We want the band gap of AlP (R-3m) to come to 0.262 eV, within 0.030 eV, and ask which share of P replaced by As achieves this. The answer comes from PBE calculations in VASP 6.6.1. Only the settings 0, 25, 50, 75 and 100 % are open to calculation, and no values in between can be tried.

We begin at 50 % and obtain 0.445 eV.

The value is too high, but from one run we cannot tell the direction. So we try 75 %, which gives 0.274 eV.

This meets the tolerance, and no further runs are needed.